## Finding the strain along [001] under uniaxial stress that gives AlGaInSb3 (Cm) a chosen uniaxial stress

The aim is a uniaxial stress of 0.71 GPa for AlGaInSb3 (Cm), within 0.10 GPa, and the setting to vary is the strain along [001] under uniaxial stress. Each run is a PBEsol calculation in SIESTA. For this question I work with the settings -3, -1.5, +1.5 and +3 % only, because those are the ones at which a run can be done.

At +3 % I obtain 1.56 GPa. Since the value is too high and more stretching needs more tensile stress, I shift to -1.5 %. The result there is -0.72 GPa. From a straight line through the two latest points I estimate about +1.3 %. So I run at +1.5 %, the nearest setting available, and find 0.77 GPa. The result lies within the tolerance of the target, so I am done after three runs.